## MoTeS (R3m): the biaxial strain in the (0001) plane needed for a target band gap

This search finds the biaxial strain in the (0001) plane that gives MoTeS (R3m) a band gap of 0.236 eV, within 0.020 eV. Each run is a GLLB-SC calculation in GPAW. The crystal structures were relaxed beforehand with PBE+D3(BJ). Only the settings 0, +1.2, +2.4 and +3.6 % can be computed.

The first run, at 0 %, gives 0.616 eV. An extreme setting was tried first and returned a value above the target. The search continues on the one side left, with +1.2 %, which gives 0.590 eV. The step helped but did not reach the target. A run further on, at +3.6 %, yields 0.243 eV. The value falls within the tolerance, and no further runs are needed.